The search covers 11 crystals of 5 elements, of which one with a density of 12.03 g/cm³, to within 0.20 g/cm³, is required. Each candidate is calculated individually with SevenNet-0 in SevenNet.

The following table lists the candidates together with their known mean atomic mass.

```
candidate,structure,mean atomic mass (u)
TaNb2SbC2S2,Pmn2_1,72.1
LuScAlInO6,R3,45.8
MnFe3CoNiPt2,Amm2,91.3
CuAg2C3S3N3,Cm,37.8
MgCdGeSnO6,R3,42.4
BaCaZrHfO6,Pm,54.3
NaGaInCuO4,P3m1,41.9
Zr3HfAlInN2,P3m1,77.7
Zn4SiGeSn2O12,R3,39.6
ZrTa2Nb2MoN6,P-6,68.2
Zn4Sn4Sb2AsP5,P1,75.6
```

For crystals of 5 elements, earlier results suggest that a higher mean atomic mass usually accompanies a higher density, and the candidates are chosen with this in mind.

The first calculation, for BaCaZrHfO6, gives a density of 6.18 g/cm³. To raise the result, the search moves to a higher mean atomic mass, selecting Zr3HfAlInN2 (77.7 u). The value obtained is 7.58 g/cm³. This result is too low, so a crystal with a higher mean atomic mass is taken next: MnFe3CoNiPt2, with a mean atomic mass of 91.3 u. It gives 12.09 g/cm³. The result matches the target of 12.03 g/cm³, so this crystal is the one sought.